**Identification among films with (110) faces that contain niobium of a crystal with a given density of states near the Fermi level**

This entry records the search for a crystal, among 14 films with (110) faces that contain niobium, with a density of states near the Fermi level of 1.39 states/eV per atom, within 0.04 states/eV per atom. The density of states near the Fermi level is calculated with PBE in Quantum ESPRESSO, one candidate at a time.

For each candidate, the mean nearest-neighbour distance is available from earlier work and appears in the table below.

```
candidate      crystal structure                     film  mean nearest-neighbour distance (Å)
HfNbCN(110)               P4/mmm                   11.2 Å                                 2.19
TaNb3(110)                 Fm-3m                    7.0 Å                                 2.81
TaNbRu2(110)              P4/mmm                    8.7 Å                                 2.65
Ti3NbN4(110)              P4/mmm                    8.6 Å                                 2.07
Nb4PBr(110)                 P4mm                    7.1 Å                                 2.60
Ta2NbRu3(110)             P4/mmm                    4.3 Å                                 2.59
Nb(110)                      bcc                    4.7 Å                                 2.69
NbC(110)             zinc blende                    5.1 Å                                 2.04
NbAl3Pt2(110)             Pmc2_1                   11.2 Å                                 2.54
TiNbGe4(110)                F222                    4.4 Å                                 2.55
NbAlRu2(110)              P4/mmm                    4.4 Å                                 2.58
TiTaNbC3(110)               I4mm                    6.7 Å                                 2.14
TiNbCN(110)               P4/mmm                    4.4 Å                                 2.09
Nb2W3(110)                     –  11 Å, Nb at the surface                                 2.75
```

In earlier results for films with (110) faces that contain niobium, those with a larger mean nearest-neighbour distance have, for the most part, a higher density of states near the Fermi level. The selection of candidates takes this into account.

The first candidate is Ti3NbN4(110), whose density of states near the Fermi level comes out as 0.46 states/eV per atom.

This lies below the target. With its larger mean nearest-neighbour distance of 2.81 Å, TaNb3(110) is calculated next and gives 1.39 states/eV per atom.

At 1.39 states/eV per atom, the result for TaNb3(110) meets the target, and the search concludes after two runs.